At which thickness of a film with (001) faces does the density of states near the Fermi level of MgAl2Cu (Cmcm) come to 0.319 states/eV per atom, within 0.020 states/eV per atom? This is determined here by calculations with r2SCAN, carried out in VASP 6.6.1. Structural relaxation was carried out in advance with PBEsol, and the values were calculated for those structures. Runs can be performed at 3.6, 7.1, 10.7 and 14.2 Å, and at no settings in between.

The search begins at 3.6 Å, with a result of 0.760 states/eV per atom. The opening run sat at one end of the available settings, and the value it produced was too high. The remaining candidates all lie on one side, so 7.1 Å comes next. Its result is 0.488 states/eV per atom. Since the change was in the right direction but too small, the next calculation goes further, to 10.7 Å, and gives 0.387 states/eV per atom. The direction was correct, but the step fell short. Continuing to 14.2 Å gives 0.323 states/eV per atom. The value is close enough to the target, and the search ends after four runs.

The following table gathers every run from the preceding description, in chronological order.

```
thickness (Å)  DOS within 0.2 eV of the Fermi level (states/eV per atom)
3.6                                                                0.760
7.1                                                                0.488
10.7                                                               0.387
14.2                                                               0.323
```